This section determines the biaxial strain in the (0001) plane that gives Zn3Ag (P-6m2) a density of 7.793 g/cm³, within 0.020 g/cm³, from optB88-vdW calculations in CP2K. The available settings are limited to 0, +1.2, +2.4 and +3.6 %.

At +3.6 %, the first calculation yields 7.586 g/cm³. So far the result is too low. From physics, stretching a crystal usually lowers its density. This points to +2.4 %, and the run gives 7.684 g/cm³. From a straight line through the two most recent runs, the target lies at roughly +1.1 %. At +1.2 %, the closest available setting, we find 7.784 g/cm³. This value is within the tolerance, which ends the search.